This section looks at the lattice parameter c of MoSeS (P-6m2). We look for the pressure where it equals 12.0252 Å, within 0.0100 Å. All runs use PET-OMAD-S+D3(BJ) in UPET. Only the following settings are possible for the runs: 0, 1, 2 and 3 GPa.

We begin with a run at 3 GPa. It gives 11.7743 Å.
It is known that pressure usually shortens the lattice parameters. The current value is too low, so the next setting was 1 GPa. This run gave 11.9281 Å.
A linear estimate from the last two runs gives about -0.3 GPa. The closest setting we have is 0 GPa. The run there gives 12.0239 Å.
The target of 12.0252 Å is met at 0 GPa, with 12.0239 Å. In total we made three runs.

Table of all runs, in the order they were carried out:

| pressure (GPa) | c (Å) |
|---|---|
| 3 | 11.7743 |
| 1 | 11.9281 |
| 0 | 12.0239 |